**Thickness of a film with (001) faces as a route to a target band gap in WPbS4 (I4_1/a)**

Calculations with PBEsol in VASP 6.6.1 are used to find the thickness of a film with (001) faces at which WPbS4 (I4_1/a) has a band gap of 0.79 eV. A deviation of up to 0.01 eV is accepted. The available settings are 3.9, 7.8, 11.6 and 15.5 Å, and no others can be run.

The first setting is 7.8 Å, and it gives 0.91 eV. Too high so far. To learn the direction, a second run is made at 11.6 Å, giving 0.88 eV.

The value moved toward the target without reaching it. The next run is further along, at 15.5 Å, and gives 0.79 eV. This is within the tolerance. The search is complete.

The following table gives each run in sequence, from first to last.

<table>
<tr><th>thickness (Å)</th><th>band gap (eV)</th></tr>
<tr><td>7.8</td><td>0.91</td></tr>
<tr><td>11.6</td><td>0.88</td></tr>
<tr><td>15.5</td><td>0.79</td></tr>
</table>